We look for a crystal with a minimum direct gap of 1.26 eV, within 0.10 eV, among 9 crystals that contain sodium. Each candidate is calculated separately with PBE, using FLEUR. Before these calculations, all structures were relaxed with r2SCAN. The table below gives the known mean atomic mass of every candidate.

| candidate | structure | mean atomic mass (u) |
|---|---|---|
| Na2HgO2 | I4/mmm | 55.71 |
| Cs3NaH4 | Pmmm | 53.22 |
| Na2S | antifluorite | 26.01 |
| NaH | rock salt | 12.00 |
| NaSbF4 | R-3m | 36.79 |
| NaNbN2 | R-3m | 35.98 |
| NaAsSe2 | R-3m | 63.96 |
| NaSn2BiO6 | P4mm | 56.54 |
| NaLi3H4 | Pmmm | 5.98 |

Among crystals that contain sodium, a higher mean atomic mass has mostly gone together with a smaller minimum direct gap in earlier results, and the search uses this as a guide.

For Cs3NaH4, the first candidate, the result is 1.68 eV. The value is above the target. The next candidate therefore has a higher mean atomic mass: NaAsSe2, at 63.96 u, gives 1.29 eV. This crystal meets the requirement, and the search is complete after two runs.